Matching a required Young's modulus within a set of crystals of space group I4/mmm that contain fluorine

A Young's modulus of 83 GPa, with a tolerance of 2 GPa, is to be found among 13 crystals of space group I4/mmm that contain fluorine. Each candidate is calculated separately with PET-MAD-S 1.6 in UPET 0.3.1.

Earlier calculations provide mean nearest-neighbour distance for all candidates, as summarised below.

| candidate | mean nearest-neighbour distance (Å) |
|---|---|
| Cd2PbF6 | 2.376 |
| K2Na3F5 | 2.316 |
| K2AgF4 | 2.277 |
| K2ZnCl2F2 | 2.251 |
| Na2MgF4 | 2.009 |
| Na2Li3F5 | 1.999 |
| LuYCl2F4 | 2.245 |
| K2MgF4 | 2.169 |
| Rb2AgPdF6 | 2.280 |
| Rb2MgF4 | 2.245 |
| Cu3Br4F2 | 2.157 |
| Ca3Br4F2 | 2.509 |
| Bi2Cl5F | 2.540 |

For crystals of space group I4/mmm that contain fluorine, earlier results show that a larger mean nearest-neighbour distance mostly goes with a lower Young's modulus. This was used to guide the choice. The search begins with LuYCl2F4. Its Young's modulus comes out as 71 GPa. To bring the result up, Cu3Br4F2 was tried, having a smaller mean nearest-neighbour distance of 2.157 Å. It gives 40 GPa. The rule of thumb fails for Cu3Br4F2, whose result is further from the target. This shows that mean nearest-neighbour distance is not the whole story, and the search continues. As the result is below the target, Na2Li3F5 was chosen next for its smaller mean nearest-neighbour distance (1.999 Å). This gives 82 GPa. The result lies within tolerance, so this is the crystal being searched for.